Calculations with PBE+D3(BJ) in VASP 6.6.1 were used to find at which biaxial strain in the (0001) plane the volume per atom of GaInSe2 (R3m) came to 25.82 Å³, within 0.04 Å³. The runs were restricted to the following settings: -2.4, -1.6, -0.8 and 0 %.

The run at 0 % came first and gave 26.71 Å³.

-1.6 % was tried next and gave 26.13 Å³. It had been chosen because the value was too high and because stretching a crystal usually gives it more volume.

The straight line through the two most recent results crossed the target near -2.46 %. At -2.4 %, the nearest available setting, the result was 25.84 Å³.

The target of 25.82 Å³ was thereby met within the tolerance, and the search ended after three runs.